Finding the share of Ge replaced by C at which SiGe (wurtzite) reaches a target lattice parameter a

At what share of Ge replaced by C does SiGe (wurtzite) reach a lattice parameter a of 3.447 Å, within 0.040 Å? Calculations with PBEsol in VASP can answer that, as follows. Runs can be set up at 0, 25, 50, 75 and 100 %, but not at any setting other than these.

A first run at 25 % comes out at 3.698 Å. Since the result is too high and a single run cannot tell the direction, I checked 50 % as well. The result there is 3.443 Å.

That falls within the tolerance around the target, which ends the search. Between the runs, an interpolation gives about 49.6 % as the setting for exactly 3.447 Å.